Calculations with MACE-MPA-0 in MACE, done for one candidate at a time, are used to find which of 11 crystals of space group P-6m2 that contain carbon has a Young's modulus of 242 GPa, within 10 GPa. From earlier calculations, the volume per atom of every candidate is already known, as listed below.

\begin{tabular}{lr}
\hline
candidate & volume per atom (Å³) \\
\hline
TaVBe2C2 & 8.5 \\
Zr6AlSiC4 & 15.6 \\
SiC & 10.9 \\
TaNb4C2N3 & 11.2 \\
Ti4AlCdC2 & 14.5 \\
ZrW4C5 & 10.8 \\
ZrMoCS & 14.0 \\
AlGaW4C2 & 13.2 \\
Hf4AlCdC2 & 17.1 \\
Zr4AlCdC2 & 17.9 \\
Ti4AlInC2 & 14.5 \\
\hline
\end{tabular}

Earlier results for crystals of space group P-6m2 that contain carbon show that those with a larger volume per atom mostly have a lower Young's modulus. This guides the choice of candidates. A first calculation, for SiC, yields a Young's modulus of 273 GPa. This is too high, so a crystal with a larger volume per atom comes next: TaNb4C2N3, whose volume per atom is 11.2 Å³. It gives 330 GPa. The result for TaNb4C2N3 moved away from the target, against the rule of thumb, so the volume per atom is not all that counts. The search continues. With the value above the target, AlGaW4C2 is tried next for its larger volume per atom of 13.2 Å³. The result is 244 GPa. That is close enough to 242 GPa, so the search stops after three runs.